Runs with PBE in the unnamed plane-wave code determine at which share of Br replaced by I the density of CsPbBr3 (cubic perovskite) comes to 4.480 g/cm³, within 0.006 g/cm³. The settings open to calculation are 0, 16.7, 66.7, 83.3 and 100 %, and no others.

The first run, at 83.3 %, gives 4.563 g/cm³. Too high. With one run the direction is unknown, so a second run is made at 16.7 %: 4.481 g/cm³. This is within the tolerance. The search is complete after two runs.